Screening crystals that contain yttrium for a target formation energy

Using WC in SIESTA 5.4.2, candidates from 11 crystals that contain yttrium are calculated one after another to find a formation energy of -2.208 eV/atom, within 0.100 eV/atom. Known in advance, the mean atomic mass of the candidates is shown below.

```
candidate,mean atomic mass (u)
YAgO2 (P6_3/mmc),57.19
Y3AlN4 (R-3m),43.72
YScN2 (P4/mmm),40.47
YAgO2 (P-6m2),57.19
Y3Au3Se4S2 (R3),103.14
LiYF4 (I4_1/a),28.64
YMgPt (P-62m),102.76
YN (rock salt),51.46
YIn3As2Br6 (Fmmm),88.55
YNbO4 (P2/c),40.97
YScO3 (R-3c),36.37
```

Among crystals that contain yttrium, a higher mean atomic mass has mostly gone with a higher formation energy in earlier results. The choice of candidates follows this trend. Starting with YScO3, the calculation gives -3.680 eV/atom. Too low. Next comes YIn3As2Br6, whose mean atomic mass is higher, at 88.55 u, and its result is -0.761 eV/atom. Too high. Next comes YN, whose mean atomic mass is lower, at 51.46 u, and its result is -2.106 eV/atom. Linear estimation from the last two results suggests a mean atomic mass of about 48.65 u. With 43.72 u, Y3AlN4 is the nearest candidate left. It yields -1.828 eV/atom. Contrary to expectation, the value for Y3AlN4 is further from the target, showing that the mean atomic mass is not the only factor. The search continues from here. Since the result is above the target, the next candidate has a lower mean atomic mass. The choice is YScN2 (40.47 u), which gives -2.139 eV/atom. This crystal is the one the search was looking for, found after five runs.